To find which of 11 crystals of three elements reaches a minimum direct gap of 2.670 eV within 0.100 eV, candidates are calculated in turn with HSE06@PBE in GPAW 26.7.0. Before these calculations, all structures were relaxed with PBEsol. The following table lists the candidates together with their known mean atomic mass.

| candidate | structure | mean atomic mass (u) |
|---|---|---|
| Pb3Te2Se | P-6m2 | 159.30 |
| Zr2N2O | C2/m | 45.29 |
| SiGe5N8 | F-43m | 35.95 |
| AlB2N3 | I-4m2 | 15.10 |
| Mg5Cd3S8 | P222 | 44.70 |
| Mg5Cd3Se8 | P222 | 68.16 |
| NaLi2H3 | P-3m1 | 6.65 |
| CsInS2 | I-42d | 77.96 |
| HfSnO4 | P2_1/c | 60.20 |
| Zn3CdS4 | P-43m | 54.60 |
| In2BN3 | P3m1 | 47.08 |

Previous work on crystals of three elements indicates that a higher mean atomic mass usually accompanies a smaller minimum direct gap. This relation helps decide which candidate to try next.

We begin with Zr2N2O, for which the calculation gives 3.347 eV.

The value is above the target. The next candidate therefore has a higher mean atomic mass: Mg5Cd3Se8, at 68.16 u, gives 2.649 eV.

Its result matches the target of 2.670 eV within the tolerance, so the search stops after two runs with this crystal.